Using UPET 0.3.1 with PET-OMAD-S, runs for AlIn4SbP4 (I-4) at different values of share of P replaced by As are made until the mean nearest-neighbour distance comes within 0.004 Å of 2.512 Å. Only 0, 25, 50, 75 and 100 % are available as settings for the runs.

A first run is made at 0 % and gives 2.489 Å.
With the starting run at the edge of the range and its value too low, all remaining candidates lie on one side. Result for 25 %: 2.501 Å.
The target should fall at about 48 %, going by a straight line through the last two runs. 50 % is the nearest available choice and gives 2.512 Å.
That is within tolerance, so the search stops here.

For reference, here are the runs above in the sequence they were carried out.

| share replaced (%) | mean nearest-neighbour distance (Å) |
|---|---|
| 0 | 2.489 |
| 25 | 2.501 |
| 50 | 2.512 |